This section determines the biaxial strain in the (0001) plane at which Si5SnC6 (P3m1) attains a density of 3.982 g/cm³, with a tolerance of 0.010 g/cm³. All runs use PBE in VASP. The settings open to calculation are 0, +0.75, +1.5 and +2.25 %.

A first calculation at +0.75 % gives 3.962 g/cm³.
The value so far is too low. It is known that stretching a crystal usually lowers its density. The next setting is therefore 0 %, on the side this points to. It gives 4.015 g/cm³.
No available setting meets the target of 3.982 g/cm³. The two neighbouring settings 0 % and +0.75 % give results on either side of it. Both miss the tolerance. The nearest result is that of +0.75 %, which gives 3.962 g/cm³. Linear interpolation places the target at about +0.47 %.